## Finding the share of Al replaced by In at which Zn2Al3GaO8 (R-3m) attains a chosen transverse speed of sound

At what share of Al replaced by In does Zn2Al3GaO8 (R-3m) reach a transverse speed of sound of 3.081 km/s, within 0.060 km/s? I addressed this with a series of MACE-MPA-0+D3(BJ) calculations in MACE 0.3.16. Calculations can be carried out only at the following settings: 0, 33.3, 66.7 and 100 %.

The first run, at 33.3 %, gave 3.778 km/s. With the result above the target and no direction yet known, I tried 66.7 % next, which gave 3.422 km/s. A linear estimate from the last two runs places the target near 99 %. I therefore ran at 100 %, the closest setting available, and obtained 3.051 km/s. With this value inside the tolerance, I stopped the search after three runs in total.